Screening crystals of space group Imm2 that contain oxygen by formation energy

Our goal is a formation energy of -1.632 eV/atom, within 0.060 eV/atom, among 12 crystals of space group Imm2 that contain oxygen. We compute the formation energy of one candidate after another with PBEsol in VASP 6.6.1.

The next table collects the volume per atom for each candidate, as found in earlier calculations.

```
candidate,volume per atom (Å³)
ScAl2GaO6,9.34
HfTaSnO6,10.71
Mg2Cd3O5,14.36
Hf2Pb4Sb2O13,14.31
BaSrHf2O6,13.86
Zr2TaRuO8,11.94
CsRbO2,23.64
HfIn2Cu2SnO8,12.74
SiGeSn2O8,10.43
Mg3Pb5O8,18.75
ZrHfPb2O6,14.27
BaHfAl2O6,10.80
```

The choice follows a trend seen in earlier results for crystals of space group Imm2 that contain oxygen. Those with a larger volume per atom mostly have a higher formation energy.

For ScAl2GaO6, our first candidate, the formation energy is -2.865 eV/atom.

The result falls short, so we pick Hf2Pb4Sb2O13, whose volume per atom is larger at 14.31 Å³. We obtain -2.077 eV/atom.

A linear estimate from the last two results points to a volume per atom of about 17.12 Å³. We take Mg3Pb5O8, at 18.75 Å³ the closest remaining candidate, and obtain -1.571 eV/atom.

The value is too high. Next comes Mg2Cd3O5, whose volume per atom of 14.36 Å³ is smaller, and it gives -1.678 eV/atom.

The result lies within the tolerance of the target, which makes this the crystal we seek.